Searching crystals that contain carbon for a wanted Young's modulus

The question here is which of 9 crystals that contain carbon reaches a Young's modulus of 223 GPa, give or take 8 GPa. We calculated the Young's modulus one candidate at a time, using PET-OMAD-S in UPET 0.3.1.

For each candidate, the formation energy is known from previous calculations:

```
candidate   structure  formation energy (eV/atom)
Nb4CN2         I4/mmm                     -1.0173
Si3GeSnC3          C2                      0.2405
TaMo2CN2        P-6m2                     -0.7422
Hf2TiC3          Immm                     -0.9406
Ge4Sn5PbC2         C2                      0.5049
Nb6B3C           Amm2                     -0.6107
V4InC3       P6_3/mmc                     -0.5164
Hf2SiC           R-3m                     -0.8113
SrAl2C2         P-3m1                     -0.1232
```

Previous results for crystals that contain carbon suggest that the formation energy and the Young's modulus tend to move in opposite directions: a higher formation energy mostly means a lower Young's modulus. We let this guide our choice.

1. We started with Nb6B3C, which gives 375 GPa.
2. Since this is too high, the next candidate should have a higher formation energy. We chose SrAl2C2 (-0.1232 eV/atom) and got 225 GPa.

That does it. SrAl2C2 comes out at 225 GPa, and we reached the target of 223 GPa in two runs.